## Finding the strain along [001] under uniaxial stress that gives BeSiN2 (I-42d) the wanted minimum direct gap

The question for BeSiN2 (I-42d) is at which strain along [001] under uniaxial stress its minimum direct gap reaches 3.50 eV, within 0.01 eV. I am answering it with PBEsol calculations in Quantum ESPRESSO. My runs are restricted to -1.2, 0, +1.2 and +2.4 %.

At 0 % I get 3.42 eV.

That is too low, but from one run I cannot yet say which way the setting should change. A second run at −1.2 % gives 3.27 eV.

On a linear estimate through the last two runs, the target lies at about +0.6 %. I used +1.2 %, the nearest available, and obtained 3.50 eV.

With that, the target of 3.50 eV is met within the tolerance, after three runs in total.